**The pressure at which Li2TaNbO6 (R3) reaches a chosen change in volume per atom**

We look for the pressure that brings the change in volume per atom of Li2TaNbO6 (R3) to -1.072 %, allowing a deviation of 0.100 %. The runs are LDA calculations carried out in SIESTA 5.4.2. Calculations are available only at 1.5, 3, 4.5 and 6 GPa, so the answer has to be chosen from among these settings.

A first calculation at 3 GPa yields -2.142 %. That lies below the target. To learn which way to move, we add a run at 1.5 GPa, which gives -1.096 %. The result agrees with -1.072 % to within the tolerance, and no further runs are needed.